A wanted lattice parameter a for KF (rock salt): finding the right share of K replaced by Rb

In this example, the share of K replaced by Rb is sought at which the lattice parameter a of KF (rock salt) reaches 5.3754 Å, within 0.0200 Å. The question is answered by calculations with rSCAN in GPAW 26.7.0. Calculations can be run only at the following settings: 0, 25, 50, 75 and 100 %.

First, the calculation is run at 50 %, giving 5.4686 Å. Since the value is too high and the right direction is not yet known, a second run is made at 25 %. This gives 5.3868 Å. The target is therefore met within the tolerance, and the search ends here after two runs.